We seek the share of Al replaced by Ga at which AlP (zinc blende) has a density of 2.640 g/cm³, within 0.080 g/cm³. The answer comes from revPBE calculations in GPAW 26.7.0. The available settings are 0, 25, 50, 75 and 100 %. No others can be used.

The search begins at 75 %, with a result of 3.465 g/cm³. This value is too high. With only one run, the direction is open. A second run at 100 % gives 3.856 g/cm³. A linear estimate from the last two runs points to about 22 %. We run the closest setting, 25 %, and get 2.670 g/cm³. This is close enough to the target of 2.640 g/cm³. The search stops here.

The following table gives every run, in the order of calculation.

```json
[
  {"share replaced (%)": 75, "density (g/cm³)": 3.465},
  {"share replaced (%)": 100, "density (g/cm³)": 3.856},
  {"share replaced (%)": 25, "density (g/cm³)": 2.670}
]
```